### Screening crystals that contain copper for a chosen formation energy

The question is which of 16 crystals that contain copper has a formation energy of −2.03 eV/atom. A tolerance of 0.06 eV/atom is allowed. Each candidate is calculated one at a time with PBEsol in Quantum ESPRESSO 7.5.

We already know the mean atomic mass of every candidate. The table lists these values.

| candidate | structure | mean atomic mass (u) |
|---|---|---|
| GaCuAg | I4mm | 80.4 |
| Tl2Cu2SnS4 | Ibam | 87.0 |
| NbCuO3 | C2/m | 40.9 |
| Al2NiCu | P2/m | 44.1 |
| AlIn2Cu3O6 | C2/m | 45.3 |
| CuAgSn2 | P3m1 | 102.2 |
| Ti3Cu4 | I4/mmm | 56.8 |
| ScTiCu2 | Pmm2 | 55.0 |
| CdCu | CsCl type | 88.0 |
| ZrTiCu2 | P4mm | 66.5 |
| CsTiCuN2 | P-4m2 | 54.5 |
| CuPtSn2 | Pnnm | 124.0 |
| Cu2ZnSnSe4 | I-4 | 78.4 |
| NiCuPtMo9 | P4mm | 98.4 |
| LiCuAgTe2 | C2/m | 86.7 |
| Cu5Pt | P4/mmm | 85.5 |

For crystals that contain copper, mean atomic masses and formation energies mostly rise together in earlier results. So a higher mean atomic mass points to a higher formation energy. The choice follows this rule.

We start with Cu5Pt. The result is −0.04 eV/atom. The value is too high. We choose NbCuO3, whose mean atomic mass is lower, at 40.9 u. It returns −2.00 eV/atom. This crystal is the one we were looking for. The search ends.